Screening crystals of two elements for a target minimum direct gap

Which of 12 crystals of two elements has a minimum direct gap of 3.030 eV, within 0.200 eV? The minimum direct gap is calculated for one candidate at a time, with B3LYP in VASP 6.6.1. Relaxation of the structures was done earlier, with PBE. The table below gives the mean atomic mass of each candidate, which is already known.

| candidate | structure | mean atomic mass (u) |
|---|---|---|
| TiO2 | I4_1/amd | 27 |
| MgSe | rock salt | 52 |
| MgO | rock salt | 20 |
| MgTe | rock salt | 76 |
| GeO2 | Pbcn | 35 |
| MgS | rock salt | 28 |
| ZnS | zinc blende | 49 |
| CdS | rock salt | 72 |
| YN | rock salt | 51 |
| GaSb | wurtzite | 96 |
| TiO2 | C2/m | 27 |
| SiO2 | P3_221 | 20 |

Among crystals of two elements, a higher mean atomic mass mostly goes with a smaller minimum direct gap. This follows from earlier results and guides the search.

First, MgSe is calculated. The result is 3.860 eV. The result is above the target. The next choice is CdS, with a higher mean atomic mass of 72 u. It gives 2.956 eV. This crystal meets the target. The search took two runs.